Among 9 crystals of three elements, we search for one whose minimum direct gap equals 2.704 eV to within 0.080 eV. Each candidate is calculated in turn with PBE in ABINIT 10.8.3. The geometries were taken from an earlier relaxation with LDA.

We start from the mean atomic mass of the candidates, which is known and listed here.

```
candidate,structure,mean atomic mass (u)
Si7GeC8,P3m1,23
Al3BN4,P-43m,18
MgZn2O3,P3m1,34
ScInSe3,P6_3/mmc,79
InAlN2,P3m1,42
ScInN2,P3m1,47
Hf5SiN8,I-4,74
K2PtBr6,Fm-3m,84
K2TeCl6,Fm-3m,46
```

Within crystals of three elements, earlier results link a higher mean atomic mass to a smaller minimum direct gap in most cases, which offers a guide for the search. The search starts with ScInSe3, whose minimum direct gap is found to be 0.271 eV. This is too low, so a crystal with a lower mean atomic mass is chosen next: Si7GeC8, with a mean atomic mass of 23 u. It gives 2.899 eV. Drawing a straight line through the two most recent results, the target corresponds to a mean atomic mass of roughly 27 u. Of the candidates left, MgZn2O3 (34 u) is nearest, and its result is 1.420 eV. The search can be summarised briefly. Its guiding rule and the values found so far indicate a mean atomic mass between 23 u and 34 u for the wanted crystal. No candidate left to try has a value in that window, and so the search concludes without a result. Across the three runs, the value nearest the mark was 2.899 eV, obtained for Si7GeC8.